Locating the biaxial strain in the (0001) plane that yields a desired volume per atom for Si5SnC6 (R3)

For Si5SnC6 (R3), we vary the biaxial strain in the (0001) plane until the volume per atom matches 11.488 Å³ to within 0.030 Å³, calculated with PBEsol in VASP. Only the settings -1.6, -0.8, 0, +0.8 and +1.6 % are admissible for the calculations.

A first calculation at 0 % returns 11.161 Å³. +1.6 % is chosen next because the value is too low and stretching a crystal usually gives it more volume. This run gives 11.478 Å³. This value falls inside the tolerance, which concludes the search.